The task is to find the strain along [0001] under uniaxial stress at which Al3AsP2 (P3m1) has a band gap of 2.723 eV, within 0.007 eV. I use PBE0 in PySCF for the calculations. For the structures themselves I relied on a prior relaxation with PBEsol. Keep in mind that the calculations cover just -1.5, -0.75, 0, +0.75 and +1.5 %. Values in between were not computed.

I start at 0 % and get 2.767 eV. I am above the target and do not yet know in which direction to go. At -1.5 % I get 2.810 eV. The linear estimate from the last two runs is about +1.53 %. I use +1.5 %, the nearest available setting, which gives 2.701 eV. According to a linear estimate from the last two runs, about +0.89 % should hit the target. The nearest available choice is +0.75 %. It yields 2.736 eV. The search ends without a match. The target of 2.723 eV lies between the results for +0.75 % and +1.5 %, which are neighbours, yet both miss the tolerance. I report +0.75 % as the closest, with 2.736 eV. Interpolating linearly between the two gives about +1.03 %.

Here are all of these runs in one table, in the order I carried them out.

```
strain (%)  band gap (eV)
0                   2.767
-1.5                2.810
1.5                 2.701
0.75                2.736
```